We searched 11 crystals of space group P-6m2 that contain fluorine for an elastic constant C12 of 31.7 GPa (within 3.0 GPa). The elastic constant C12 of each candidate was computed in turn with PET-MAD-S 1.6 in UPET 0.3.1. For reference, the table below lists the volume per atom of each candidate, taken from earlier calculations.

| candidate | volume per atom (Å³) |
|---|---|
| La2BrNF2 | 21.033 |
| SnPF | 16.585 |
| HfGaP2F | 18.760 |
| Mg2MoN2F | 11.184 |
| Mg2MoAs2F | 18.777 |
| CdCuPF | 17.413 |
| Mg2MoC2F | 12.006 |
| Mg2MoP2F | 17.139 |
| ZnCdPF | 18.488 |
| Ba2Hf2P3F3 | 23.305 |
| ScZn2Se3F | 17.622 |

In earlier results for crystals of space group P-6m2 that contain fluorine, candidates with a larger volume per atom mostly had a lower elastic constant C12, so we let the volume per atom steer the search. Calculating Mg2MoC2F first, we find an elastic constant C12 of 103.7 GPa. To bring the result down, we pick a crystal with a larger volume per atom, namely Mg2MoAs2F (18.777 Å³), and obtain 31.9 GPa. This is within the tolerance of the target value, so this crystal is the one we were looking for, found after two runs.